For HgI2 (P4_2/nmc), at which number of layers does the band gap come to 1.85 eV within 0.03 eV? This is settled by r2SCAN+D4 calculations in VASP. Before these calculations, all structures were relaxed with r2SCAN+D3(BJ). We can run at 1, 2, 3 and 5 layers and at no other settings.

We begin at 1 layer, which gives 2.24 eV. Value too high on the first run, at the limit of the range. With only one side left to try, 2 layers is the obvious next step. It returns 1.84 eV. This meets the target of 1.85 eV to within the tolerance, and the search ends.